Question: at which biaxial strain in the (001) plane does the volume per atom of TiAu2 (I4/mmm) reach 17.063 Å³, within 0.020 Å³? Calculations with MACE-MPA-0 in MACE are used to answer it. For this search, runs are limited to -0.8, 0, +0.8 and +1.6 %.

The first run, at 0 %, gives 17.215 Å³.
So far the result is too high. It is known that stretching a crystal usually gives it more volume. The next setting is therefore -0.8 %, and it yields 17.061 Å³.
The value is within the tolerance. The search ends.